Which of 12 crystals that contain zinc had a formation energy of -0.756 eV/atom, to within 0.040 eV/atom, was determined by calculating one candidate at a time with SevenNet-0 in SevenNet.

Before the search, the volume per atom of each candidate was known from earlier calculations. The values were these.

| candidate | volume per atom (Å³) |
|---|---|
| ZnIn4HgO8 (F-43m) | 14.10 |
| MgZn5O6 (P31m) | 12.38 |
| ZnPb2Te3 (P-3m1) | 31.22 |
| EuZnAlP2 (P2_1/m) | 20.26 |
| Zr6ZnNi (Pm-3) | 20.32 |
| ZnCd2Hg2Te5 (R3m) | 35.17 |
| La2ZnNiSb4 (P-4m2) | 25.29 |
| ZnSnTeSe (R3m) | 28.47 |
| Zn5HgTe6 (Cm) | 30.61 |
| MgZn5Se3S3 (P3m1) | 22.39 |
| Zn2PbTe2Se (Cm) | 31.92 |
| MgZnCd3O5 (Cm) | 15.01 |

In earlier results for crystals that contain zinc, those with a larger volume per atom had mostly shown a higher formation energy. The candidates were selected on this basis. The search started with ZnCd2Hg2Te5, for which the result was -0.357 eV/atom. The result exceeded the target, and Zn5HgTe6, whose volume per atom was 30.61 Å³, was chosen for its smaller volume per atom. It gave -0.439 eV/atom. From the last two results, a straight line gave a volume per atom of roughly 12.98 Å³ for the target. MgZn5O6, with 12.38 Å³, was nearest among those left and gave -1.672 eV/atom. A straight line through the last two results put the target at a volume per atom of about 25.92 Å³. Of the remaining candidates, La2ZnNiSb4 (25.29 Å³) came nearest and gave -0.744 eV/atom. With this result, the crystal that had been sought was found after four runs.